A target volume per atom among crystals of space group Pm that contain sulfur

Here the target is a volume per atom of 24.29 Å³, within 0.20 Å³. There are 13 crystals of space group Pm that contain sulfur to choose from. We work through them one at a time with LDA in VASP. We start from the mean atomic mass, which is known for all candidates:

| candidate | mean atomic mass (u) |
|---|---|
| Zn8Cd2Te5Se4S | 87 |
| GeSnTe2S2 | 85 |
| Zn5Cd2HgS8 | 63 |
| TiSnTe2S2 | 81 |
| Zn8Cd2Te3Se4S3 | 77 |
| HfSnTe2S2 | 103 |
| Zn5CdHg2S8 | 69 |
| MgZnCd4SeS5 | 65 |
| CdFeSb2S2 | 79 |
| MgZnCd4Se5S | 81 |
| Mg3Cd5S8 | 56 |
| Mg3ZnCd4S8 | 53 |
| Mg3Zn5S8 | 41 |

Earlier work on crystals of space group Pm that contain sulfur helps here. In those crystals, the volume per atom mostly rises as the mean atomic mass rises. So we pick candidates accordingly. Zn5CdHg2S8 comes first. Its volume per atom is 20.71 Å³. Too low. The next candidate should have a higher mean atomic mass. We take Zn8Cd2Te5Se4S (87 u), which gives 25.10 Å³. Drawing a straight line through the last two results suggests a mean atomic mass of about 84 u. Next is GeSnTe2S2, which comes nearest with 85 u. It returns 24.26 Å³. The search ends here. This crystal is the one.